We looked for the share of Sn replaced by Pb at which the mean nearest-neighbour distance of SiGeSn (Cm) comes to 2.485 Å, allowing a tolerance of 0.002 Å. Each run used MACE-MPA-0 in MACE. Calculations are available only at the following settings: 0, 25, 50, 75 and 100 %.

A first calculation at 100 % yields 2.510 Å.

The first run sat at one end of the available settings and its value came out too high. That leaves only the settings on one side, so the next run uses 50 %, which gives 2.493 Å.

From the last two runs, a linear estimate places the target at about 26 %. At 25 %, the closest available setting, the result is 2.484 Å.

The search is finished: the result lies within the tolerance, reached in three runs.